Adjustment of strain along [010] under uniaxial stress for a prescribed volume per atom of YAl2N3 (Cmc2_1)

Sought: the strain along [010] under uniaxial stress that gives YAl2N3 (Cmc2_1) a volume per atom of 12.41 Å³, within 0.01 Å³. All runs were made with PBEsol in Quantum ESPRESSO. No settings other than -2, -1, 0, +1 and +2 % were considered in the calculations.

At 0 %, the first run yields 12.38 Å³.

The next run used +2 %, which gave 12.45 Å³. This setting was chosen on the side indicated by physics, since stretching a crystal usually gives it more volume and the preceding value was too low.

A linear estimate through the last two results gives about +0.9 %. The closest available setting, +1 %, is used next and yields 12.42 Å³.

The target of 12.41 Å³ is met at +1 %, with 12.42 Å³, after three runs.